Determination of the strain along [001] under uniaxial stress that sets the volume per atom of Zr4Hf3Sn (Pmm2)

For Zr4Hf3Sn (Pmm2), the strain along [001] under uniaxial stress is varied until the volume per atom equals 22.823 Å³ within 0.020 Å³. Each run uses PBE in VASP 6.6.1. Only the settings 0, +1.5, +3 and +4.5 % are accessible to the calculations.

The search starts at +1.5 %, which gives 22.949 Å³. The current value is too high. Since stretching a crystal usually gives it more volume, the next run moves to 0 %, which gives 22.812 Å³. This is within the tolerance of the target, and the search stops after two runs.